Here the search is over 10 crystals that contain germanium for a maximum zone-centre phonon frequency without LO shift of 229.1 cm⁻¹, allowing 20.0 cm⁻¹. The calculations are done one at a time with PET-OMat-S in UPET.

The table below lists the mean atomic mass of each candidate, which is known in advance.

| candidate | mean atomic mass (u) |
|---|---|
| Au2GePbSe4 (I-4) | 123.71 |
| Si5Ge3Sn3C5 (R3m) | 48.41 |
| FeCuGe2O6 (R3) | 36.06 |
| CoIrSiGe (Pmm2) | 87.97 |
| Cu7SiGe (P3m1) | 60.62 |
| RbNaGeAs2 (Ima2) | 66.19 |
| Hf2Ge2PI (P4mm) | 110.02 |
| Li2MoGeO6 (R-3) | 27.85 |
| Ni3Ir3Si2Ge (P-6) | 97.95 |
| HfNiSiGe (Pm) | 84.47 |

Among crystals that contain germanium, the earlier results show a trend: a higher mean atomic mass mostly comes with a lower maximum zone-centre phonon frequency without LO shift. This tells us where to look.

The first candidate is CoIrSiGe, with a maximum zone-centre phonon frequency without LO shift of 327.2 cm⁻¹. This is too high. Going to a higher mean atomic mass leads to Ni3Ir3Si2Ge, at 97.95 u, which gives 393.4 cm⁻¹. Against the trend, Ni3Ir3Si2Ge ends up further from the target. That means the mean atomic mass does not account for everything. Since the result is too high, I moved to a crystal with a higher mean atomic mass, namely Au2GePbSe4 (123.71 u), which gives 222.6 cm⁻¹. This crystal matches the target within tolerance, which ends the search.